Screening crystals of space group Pmm2 for a target volume per atom

The 12 crystals of space group Pmm2 are searched for a volume per atom of 8.309 Å³, within 0.400 Å³, by calculating one candidate at a time with PBEsol in VASP 6.6.1. Already known for all candidates is the mean atomic mass:

| candidate | mean atomic mass (u) |
|---|---|
| CuAuPdSn | 121 |
| AlC2N | 16 |
| ZrNbN2 | 53 |
| Na2ZnGeO4 | 31 |
| Al2In4As3N3 | 65 |
| ZnBeTeSe | 70 |
| WMo3N4 | 66 |
| ZrSi3Ge2C2 | 43 |
| TiNbSi2 | 49 |
| HfTi2TaN4 | 64 |
| Cd7Pd | 112 |
| Fe8Co4Ni3Pd | 60 |

Earlier results for crystals of space group Pmm2 show that a higher mean atomic mass mostly goes with a larger volume per atom. This guides the choice among the candidates.

Starting with TiNbSi2 gives 14.830 Å³.

Too high, hence a lower mean atomic mass. AlC2N, at 16 u, gives 8.153 Å³.

The result is within the tolerance, and this crystal is the one sought.